## Finding the share of As replaced by P that gives AlGaIn4As6 (Cm) a target mean nearest-neighbour distance

At which share of As replaced by P does the mean nearest-neighbour distance of AlGaIn4As6 (Cm) reach 2.498 Å, within 0.004 Å? Calculations with PBE in VASP answer this. Calculations are available only at the following settings: 0, 16.7, 66.7, 83.3 and 100 %.

The search begins at 100 %, with a result of 2.489 Å.
Starting at an extreme setting gave a value below the target. The remaining candidates therefore all lie on one side, and 66.7 % is tried next. The result is 2.512 Å.
The last two runs, joined by a straight line, point to about 87 %. The run at 83.3 %, the nearest setting, gives 2.498 Å.
The search is complete, since the result now meets the target of 2.498 Å within the tolerance. It used three runs.